### The biaxial strain in the (10-10) plane needed for a target maximum zone-centre phonon frequency without LO shift in NbN (NiAs type)

For NbN (NiAs type) we search for the biaxial strain in the (10-10) plane that gives a maximum zone-centre phonon frequency without LO shift of 721.4 cm⁻¹ within 3.0 cm⁻¹. Each run is a PBEsol calculation in SIESTA 5.4.2. Only -3, -2, -1 and 0 % are available as settings for a run.

Our first setting is 0 %. It gives 663.7 cm⁻¹. The first run sat at one end of the available range and came out too low, so only settings on one side remain. The next run uses −2 % and gives 707.4 cm⁻¹. The linear estimate from the two latest results is about −2.6 %. At −3 %, the nearest available setting, the result is 721.9 cm⁻¹. That is within the tolerance, so the search ends here.